Calculations with r2SCAN in GPAW are used to locate the share of Pd replaced by Pt at which the density of Pd4SiGe3 (I4mm) reaches 13.534 g/cm³ to within 0.200 g/cm³. Runs are limited to 0, 25, 50, 75 and 100 %, and no intermediate settings are available.

At 0 %, the starting point, the result is 9.068 g/cm³. At the extreme setting used first, the value was too low. Settings on one side are therefore the only ones left, and 25 % was tried next. It gave 10.217 g/cm³.

The last two results define a straight line that meets the target at about 97 %. At 100 %, the nearest setting available, the value is 13.581 g/cm³. The deviation from the target is now within the tolerance. In all, three runs were made.

For reference, every run discussed so far is summarised below, in the order in which it was made.

\begin{tabular}{lr}
\hline
share replaced (\%) & density (g/cm³) \\
\hline
0 & 9.068 \\
25 & 10.217 \\
100 & 13.581 \\
\hline
\end{tabular}